## Worked example: the pressure at which ZnAu2GeS4 (I-42m) reaches a given density

Worked exercise: using SevenNet-l3i5+D3(BJ) in SevenNet 0.13.0, determine the pressure for which the density of ZnAu2GeS4 (I-42m) equals 6.66 g/cm³ to within 0.03 g/cm³. The calculations can be carried out only at the following settings: 0, 1.5, 3, 4.5 and 6 GPa.

The opening run is made at 0 GPa, and it returns 6.40 g/cm³. It is known that pressure raises the density. With the present result too low, that points us towards 1.5 GPa, and the calculation there gives 6.52 g/cm³.

From a linear estimate, about 3.3 GPa should hit the target. The closest available setting is 3 GPa, and its result is 6.65 g/cm³. This is within the tolerance, so the search stops here.